The aim is to find the shear strain between [110] and [001] at which the minimum direct gap of YSc2InN4 (I4/mmm) reaches 0.93 eV within 0.01 eV. Each run uses r2SCAN+rVV10 in VASP 6.6.1. Only the settings 0, +2.25, +4.5 and +6.75 % are available for calculation.

Starting at +4.5 %, the result is 0.96 eV. The value is too high. The direction is not yet known, so a further run is made at 0 %. It yields 1.06 eV. Drawing a straight line through the last two runs gives about +5.8 %. At +6.75 %, the nearest available setting, the result is 0.89 eV. No available setting meets the target of 0.93 eV within the tolerance. The target falls between the results for +4.5 % and +6.75 %, which are adjacent settings. Of these two, +4.5 % comes closest, with 0.96 eV. Linear interpolation places the target at about +5.5 %.